Finding the thickness of a film with (110) faces that gives InAs (zinc blende) its wanted ionisation energy

We ask at which thickness of a film with (110) faces the ionisation energy of InAs (zinc blende) reaches 5.059 eV, within 0.020 eV, and answer this with calculations using WC in GPAW 26.7.0. A prior relaxation with PBE supplies the crystal structures for these calculations. Runs are available at 4.4, 8.7, 13.1 and 17.5 Å and at no other settings.

A first run at 8.7 Å returns 4.856 eV.

This is too low, and a single run does not show which way to go, so a second run follows at 17.5 Å. It gives 4.761 eV.

The result moves away from the target. We turn to the other side, at 4.4 Å, and obtain 5.062 eV.

The value now falls within the tolerance, which ends the search after three runs.